We want the biaxial strain in the (001) plane that brings the volume per atom of Mg3Cd2O5 (Immm) to 10.89 Å³, allowing 0.02 Å³ either way. Calculations with LDA in CP2K settle this. The settings we can compute are limited to 0, +1, +2 and +3 %.

The starting point is 0 %, with a result of 10.74 Å³.

So far the result is too low. We know that stretching a crystal usually gives it more volume, and that points the search toward +2 %. The run with +2 % gave 11.02 Å³.

Following a straight line through the last two runs, the target falls at about +1.1 %. So the next run is at +1 %, the nearest available setting, giving 10.88 Å³.

That is inside the tolerance for a target of 10.89 Å³, so we stop after three runs.